## Selecting from crystals that contain gallium by target estimated Vickers hardness

Target: an estimated Vickers hardness of 3.43 GPa, within 0.10 GPa, among 10 crystals that contain gallium. Each candidate is calculated in turn using PET-OMAD-S in UPET. Earlier calculations give the following formation energy for each candidate.

| candidate | structure | formation energy (eV/atom) |
|---|---|---|
| Al2Ga3InP6 | Cm | -0.4099 |
| Ga6Sb2AsP3 | C2 | -0.2491 |
| AlGaInAs3 | Imm2 | -0.2984 |
| AlGa2In3P6 | P31m | -0.2956 |
| AlGa3In2N6 | P3m1 | -0.4834 |
| GaIn3As2P2 | R3m | -0.2066 |
| GaInSb2 | P-4m2 | -0.0866 |
| AlGaSbAs | I2_12_12_1 | -0.2313 |
| AlGaIn4As6 | Cm | -0.2478 |
| Ga2InSb3 | Imm2 | -0.1013 |

The choice is guided by earlier results for crystals that contain gallium: where the formation energy is higher, the estimated Vickers hardness is mostly lower.

Candidate one is AlGaInAs3: 4.58 GPa.

The last result is too high, so a crystal with a higher formation energy comes next: AlGaSbAs, at -0.2313 eV/atom. It gives 4.98 GPa.

The result for AlGaSbAs moved away from the target, against the rule of thumb, so the formation energy is not all that counts. The search continues. As the value is above the target, Ga2InSb3 is chosen next for its higher formation energy of -0.1013 eV/atom. It yields 3.41 GPa.

The result is close enough to the target, and the search among crystals stops here.